Using r2SCAN in VASP 6.6.1, we looked for the pressure at which the lattice parameter a of Cu3Ag3Sn2 (R3m) equals 4.503 Å to within 0.004 Å. Because runs can only be done at 0, 1.5, 3, 4.5 and 6 GPa, the question has to be settled at one of these settings.

Starting from 4.5 GPa, the result is 4.477 Å.

Our current value is too low. Physics points the way here: pressure usually shortens the lattice parameters. Following that, we moved to 1.5 GPa and obtained 4.514 Å.

Drawing a straight line through the last two results puts the target near 2.4 GPa, so we run at 3 GPa, the closest setting available, and get 4.495 Å.

No available setting gives a result within the tolerance. The target, 4.503 Å, falls between what 1.5 GPa and 3 GPa produce, and these two are neighbours in the range. Of them, 3 GPa comes closest at 4.495 Å. Interpolating linearly between the two results puts the target at roughly 2.4 GPa.